## Finding the biaxial strain in the (0001) plane at which GePbAs2 (R3m) has the desired in-plane stress

This search concerns GePbAs2 (R3m): which biaxial strain in the (0001) plane brings its in-plane stress to 0.62 GPa, within 0.08 GPa? Each run is a calculation with SevenNet-l3i5+D3(BJ) in SevenNet. The runs are restricted to the settings -1.6, -0.8, +0.8 and +1.6 %. Intermediate values cannot be computed.

At -1.6 %, the first calculation yields -0.90 GPa. As more stretching needs more tensile stress, and the present result is too low, the setting -0.8 % lies on the appropriate side. Its run gives -0.44 GPa.

The last two runs, joined by a straight line, point to about +1.04 %. At +0.8 %, the nearest setting available, the result is 0.41 GPa. The last step did not go far enough. Continuing to +1.6 % gives 0.80 GPa. Neither +0.8 % nor +1.6 % gives a result within the tolerance, although the target of 0.62 GPa lies between them and no setting exists between the two. Of these, +1.6 % is closer, with 0.80 GPa. By a straight line between the two results, the target would be reached at about +1.23 %.